### The biaxial strain in the (001) plane at which Si3Ge3N8 (Pm) reaches a target in-plane stress

We look for the biaxial strain in the (001) plane at which the in-plane stress of Si3Ge3N8 (Pm) reaches -6.10 GPa within 0.60 GPa, and answer this with PBEsol calculations in VASP. Only the settings -1.5, -0.75, +0.75 and +1.5 % are open to calculation.

Our first run uses -0.75 % and returns -2.99 GPa. The value so far is too high. Since more stretching needs more tensile stress, the next run moves to -1.5 %, which gives -6.13 GPa. This lies within the tolerance of the target, so the search ends.